Among 10 crystals that contain tellurium, the aim was to find one with a density of 3.0 g/cm³ within 0.2 g/cm³. The density was calculated for one candidate at a time with PBE in the unnamed plane-wave code. The mean atomic mass was already known for every candidate and is listed below.

| candidate | mean atomic mass (u) |
|---|---|
| ZnBe2Te2O (P6/mmm) | 59 |
| TeO (C2/c) | 72 |
| Bi2Te (P4_2/nmc) | 182 |
| Mg3Te2 (P6/mmm) | 66 |
| Sc3Te2 (P4/mmm) | 78 |
| Zn2BeTeS2 (P6/mmm) | 55 |
| ZnBe2Te5 (P3m1) | 90 |
| TaCuTe2 (P6_3mc) | 125 |
| Sr2TeO (P-6m2) | 80 |
| Zn3CdTe4 (P3m1) | 102 |

Earlier results for crystals that contain tellurium had shown a tendency for those with a higher mean atomic mass to have a higher density as well, and the search made use of this.

Starting with Sc3Te2, we obtained 4.7 g/cm³.

As the last result was too high, the search moved to a lower mean atomic mass and took ZnBe2Te2O (59 u), giving 2.9 g/cm³.

This value agreed with the target of 3.0 g/cm³ within the tolerance, and the crystal was taken as the one sought.